For Al2InSb3 (Cm), the question is which strain along [001] under uniaxial stress gives a density of 4.73 g/cm³ within 0.01 g/cm³. It is answered with PET-OMAD-S calculations, run in UPET 0.3.1. Only the settings 0, +1.5, +3 and +4.5 % are available for runs.

Starting at 0 %, the calculation gives 4.80 g/cm³. Here the value is too high, and stretching a crystal usually lowers its density. This points to +1.5 % as the next setting, which yields 4.76 g/cm³.

Drawing a straight line through the two latest points puts the target at roughly +2.6 %. At +3 %, the nearest available setting, the result is 4.73 g/cm³. This meets the target of 4.73 g/cm³ within the tolerance, and no further runs are needed.